Looking for the shear strain between [110] and [001] that gives AlP (zinc blende) a mean nearest-neighbour distance of 2.3432 Å (within 0.0009 Å). Using TM in VASP 6.6.1. Settings are limited to 0, +1.5, +3 and +4.5 %. Other values cannot be run.

Started at 0 %. Result: 2.3605 Å. Too high at the first run, which sat at the edge of the settings. So we can only go one way. The next run uses +1.5 %. Result: 2.3546 Å. From a straight line through the last two results: about +4.4 %. Nearest setting, +4.5 %, gives 2.3433 Å. This meets the target of 2.3432 Å. Done after three runs.